This section seeks the biaxial strain in the (001) plane that brings the mean nearest-neighbour distance of ZnCd2Se3 (I-4m2) to 2.553 Å within 0.001 Å, using a series of MACE-MPA-0+D3(BJ) calculations in MACE 0.3.16. The set of settings at which calculations were possible is limited to -3, -2, -1 and 0 %.

A first run is made at 0 %, giving 2.563 Å. The search has so far produced a value that is too high. As stretching a crystal usually moves its atoms apart, the next run is made at -1 %, which returns 2.558 Å. A linear estimate from the last two runs places the target near -2.0 %. The closest setting that can be used is -2 %, and there the value is 2.553 Å. This value meets the target of 2.553 Å within the tolerance, so no further runs are required.